The task: among 10 crystals that contain rubidium, find one with a band gap of 1.426 eV, give or take 0.100 eV. Each candidate is calculated separately with PBE, using GPAW 26.7.0. Before these calculations, the crystal structures had been relaxed with PBEsol. We already know the mean atomic mass of every candidate, as listed below.

<table>
<tr><th>candidate</th><th>structure</th><th>mean atomic mass (u)</th></tr>
<tr><td>RbAuI3</td><td>C2/m</td><td>133</td></tr>
<tr><td>RbScS2</td><td>R-3m</td><td>49</td></tr>
<tr><td>Rb2Au2IBr5</td><td>P1</td><td>109</td></tr>
<tr><td>RbKCu2O4</td><td>Amm2</td><td>39</td></tr>
<tr><td>RbNaH2O2</td><td>Pm</td><td>24</td></tr>
<tr><td>Rb3TaNb2O9</td><td>Cm</td><td>51</td></tr>
<tr><td>Rb2MoO4</td><td>C2/m</td><td>47</td></tr>
<tr><td>CsRbSnPbCl6</td><td>P2/m</td><td>76</td></tr>
<tr><td>RbKTa2O6</td><td>C2/m</td><td>58</td></tr>
<tr><td>RbBiS2</td><td>R-3m</td><td>90</td></tr>
</table>

Among crystals that contain rubidium, a higher mean atomic mass has mostly gone with a smaller band gap in earlier results, which tells us where to look. Starting with Rb3TaNb2O9, we get 2.345 eV. That's above the target. Next is CsRbSnPbCl6, whose mean atomic mass is higher at 76 u, and it gives 1.487 eV. This is within the tolerance. The answer is CsRbSnPbCl6, with 1.487 eV, found after two runs.